We look for the biaxial strain in the (0001) plane at which W3Mo (R-3m) has a Fermi velocity of 7.701 ×10⁵ m/s (to within 0.002 ×10⁵ m/s), using optB88-vdW in CP2K. We used structures previously relaxed at the r2SCAN level. Runs can be performed at -1, 0, +1 and +2 %, but not at any intermediate setting.

Starting at +2 %, we obtain 7.533 ×10⁵ m/s. A value that is too low at an end setting leaves only one direction open. Moving that way, we try 0 % next and find 7.702 ×10⁵ m/s. The result falls within the tolerance, and no further runs are needed. By interpolation, the setting for exactly 7.701 ×10⁵ m/s is close to +0.01 %.